## Selecting a crystal from the films with (100) faces by its ionisation energy

We sought which of 8 films with (100) faces has an ionisation energy of 5.646 eV, within 0.090 eV, calculating the ionisation energy one candidate at a time with PBE in GPAW 26.7.0.

From earlier calculations, the mean nearest-neighbour distance is available for all candidates. These values are listed below.

```
candidate      crystal structure    film  mean nearest-neighbour distance (Å)
ZrO2(100)                 Pca2_1   5.3 Å                                 2.01
ZrTiO4(100)                 P2_1   9.9 Å                                 1.95
In2AsP(100)               Pmn2_1   4.3 Å                                 2.55
Pb6SeS5(100)                C2/m  19.2 Å                                 2.87
NaAuO2(100)                 C2/m  11.9 Å                                 2.15
LiAg3Cl4(100)               C2/m  19.1 Å                                 2.62
Ga2InAs3(100)              I-4m2   4.2 Å                                 2.48
GaAlAs2(100)              Pmn2_1   4.1 Å                                 2.43
```

Among films with (100) faces, a larger mean nearest-neighbour distance has mostly gone with a lower ionisation energy in earlier results, and the choice of candidates is guided by this.

A first calculation for ZrTiO4(100) gives 7.265 eV. With the result above the target, we turned to Ga2InAs3(100), whose mean nearest-neighbour distance of 2.48 Å is larger, and found 5.093 eV. On a linear estimate, the target should be met at a mean nearest-neighbour distance near 2.35 Å. GaAlAs2(100), with a mean nearest-neighbour distance of 2.43 Å, is the nearest of the remaining crystals and gives 5.619 eV. The search therefore ends with this crystal, which is the one that was sought.